Target: minimum optical phonon frequency of 23.21 cm⁻¹ ± 4.00 cm⁻¹ among 12 crystals that contain indium. Candidates are calculated one by one with MACE-MPA-0+D3(BJ) in MACE. The table lists the mean atomic mass, known beforehand, for each candidate.

```
candidate    structure  mean atomic mass (u)
Al2GaIn2As5         Cm                    73
Ga2In2As3N          Pm                    76
Y2GaInO6         P-6m2                    46
GaIn3P4          P-43m                    67
Al2InSb3          P3m1                    89
YGaIn2O6            R3                    48
MgZnIn4O8        F-43m                    48
In8As7P          I-42m                    92
AlInO3              Cm                    38
Sc2AlInO6           R3                    33
In2TeSe         Pmn2_1                   109
AlGaIn3Sb5         R3m                   105
```

Among crystals that contain indium, a higher mean atomic mass has mostly gone with a lower minimum optical phonon frequency in earlier results. The search uses this to pick candidates.

Run 1, MgZnIn4O8: 71.89 cm⁻¹. To bring the value down, Ga2In2As3N is chosen for its higher mean atomic mass (76 u). Result: 46.69 cm⁻¹. Drawing a straight line through the last two results gives about 102 u for the mean atomic mass. Of those left, AlGaIn3Sb5 (105 u) is nearest: 25.46 cm⁻¹. This crystal meets the target within the tolerance. The search stops here.